This entry records the search for the pressure at which the minimum direct gap of RbBr (rock salt) reaches 4.55 eV, within 0.02 eV. Each run is an AM05 calculation performed in Elk 10.4.9. The structural parameters on which these values rest were obtained in an earlier relaxation with r2SCAN. Calculations are available only at the following settings: 0, 0.5, 1 and 2 GPa.

The initial setting is 0 GPa, and the corresponding result is 4.36 eV. At the extreme setting used first, the value was too low. This leaves only the settings on one side to be tried. The run at 1 GPa gives 4.50 eV. Since the value approached the target without reaching it, the next setting, 2 GPa, lies further in the same direction. The result is 4.62 eV. No available setting meets the tolerance. The target of 4.55 eV lies between the results for the neighbouring settings 1 GPa and 2 GPa, but neither is close enough. The closer of the two is 1 GPa, with 4.50 eV. Linear interpolation between the two results reaches the target at about 1.42 GPa.